Among 9 films that contain arsenic, we look for one with a band gap of 1.150 eV, within 0.050 eV, calculating each candidate separately with PBE in Quantum ESPRESSO. Earlier calculations give the mean nearest-neighbour distance for every candidate, as shown in the table.

```
candidate,crystal structure,film,mean nearest-neighbour distance (Å)
Nb3Mn3As4P2(10-10),–,"9 Å, P at the surface",2.482
CuAsS(010),Pnma,5.7 Å,2.217
BaNiCuAs2(100),I-4m2,6.3 Å,2.546
AlAs(110),zinc blende,8.1 Å,2.457
LaAsO3(001),P2_1/m,6.1 Å,1.943
Al3Ga2As5(11-20),R3m,6.1 Å,2.471
Ga5As3P2(11-20),R3m,8.0 Å,2.413
AlGa3Sb2As2(11-20),P3m1,6.3 Å,2.521
BaCoNiAs2(100),I-4m2,6.1 Å,2.493
```

The choice here is guided by earlier results for films that contain arsenic: a larger mean nearest-neighbour distance mostly comes with a smaller band gap.

We start with BaNiCuAs2(100), which gives 0.000 eV. The value falls short of the target, so the next choice is Ga5As3P2(11-20), whose mean nearest-neighbour distance is smaller at 2.413 Å. Its result is 1.161 eV. This is the crystal that was sought, and no further candidates need to be checked.